### Screening crystals that contain sulfur by minimum direct gap

Using PBE0@PBE in GPAW, we searched among 10 crystals that contain sulfur for one whose minimum direct gap is 1.1 eV, allowing a deviation of 0.2 eV, and calculated the candidates one by one. All calculations start from structures that had previously been relaxed with PBEsol.

Below, each candidate appears with its mean atomic mass, which was available from the outset.

```
candidate	mean atomic mass (u)
Ir2SbAsS2 (P2_1)	108
Ge3TeSeS (P3m1)	76
ZrSO (P-4m2)	46
Ba2SrSO6 (Fm-3m)	49
Ge2TeS (Cm)	76
SiS2 (I-42d)	31
CaCdS2O8 (Amm2)	29
Zn3Se2S (Imm2)	64
HfSn3S8 (R-3m)	66
HfSnS4 (Pc)	71
```

Among crystals that contain sulfur, a higher mean atomic mass has generally gone together with a smaller minimum direct gap in earlier results, so the search was steered accordingly. For HfSnS4, the first candidate, the minimum direct gap turned out to be 1.7 eV. The result was too high. We therefore chose a candidate with a higher mean atomic mass, Ge3TeSeS with 76 u, and obtained 1.1 eV. The search therefore stopped with this crystal as the one being looked for.